The strain along [0001] under uniaxial stress at which ZnS (wurtzite) reaches a given minimum direct gap

The runs below search for the strain along [0001] under uniaxial stress that gives ZnS (wurtzite) a minimum direct gap of 3.30 eV, allowing 0.01 eV either way. They were done with HSE06@PBE in GPAW. The crystal structures had been relaxed with PBEsol before these calculations were made. The settings covered by the runs are 0, +0.75, +1.5 and +2.25 %. No other settings can be checked with this data.

A first run is made at 0 %. It gives 3.47 eV. The search started at one end of the available settings. That first value is too high, so the remaining candidates all lie on one side, and +1.5 % comes next. Its result is 3.36 eV. The last two runs define a straight line that meets the target at about +2.32 %. The nearest setting available is +2.25 %, where the calculation gives 3.30 eV. This is within the tolerance, and the search ends after three runs.